Calculations with VASP at the G0W0@PBE level were carried out candidate by candidate to find which of 12 crystals of four elements has a band gap of 3.42 eV within 0.20 eV. The crystal structures used in these calculations had previously been relaxed at the r2SCAN level. The following table lists the mean atomic mass, already known, for each of the candidates.

| candidate | structure | mean atomic mass (u) |
|---|---|---|
| ZrTiGe2O8 | Immm | 34.36 |
| YScAl2O6 | P-3m1 | 28.38 |
| Ba2CaB2O6 | R-3m | 39.30 |
| AlGa2AsP2 | P3m1 | 50.55 |
| Rb2NbSbO6 | Fm-3m | 48.16 |
| AlIn2AsP2 | P3m1 | 65.58 |
| CaTiPb2O6 | P4mm | 59.83 |
| RbKTiCl6 | F-43m | 42.79 |
| HfAl2PbO6 | P4/mmm | 53.56 |
| SrCa2AsBr3 | P4/mmm | 68.92 |
| YSc4InN6 | C2/m | 38.97 |
| Zn3CdTe2Se2 | Pm | 90.21 |

Among crystals of four elements, a higher mean atomic mass has mostly gone with a smaller band gap in earlier results, and the choice of candidates is guided by this. The search starts with CaTiPb2O6, which yields a band gap of 1.41 eV. With the result below the target, we turned to Ba2CaB2O6, whose mean atomic mass of 39.30 u is lower, and found 6.22 eV. A linear estimate from the last two results places the target near a mean atomic mass of 51.25 u. The closest remaining candidate is AlGa2AsP2, with 50.55 u. It gives 1.90 eV. On a linear estimate, the target should be met at a mean atomic mass near 46.59 u. Rb2NbSbO6, with a mean atomic mass of 48.16 u, is the nearest of the remaining crystals and gives 3.49 eV. Rb2NbSbO6 reaches 3.49 eV and thus meets the target, after a total of four runs.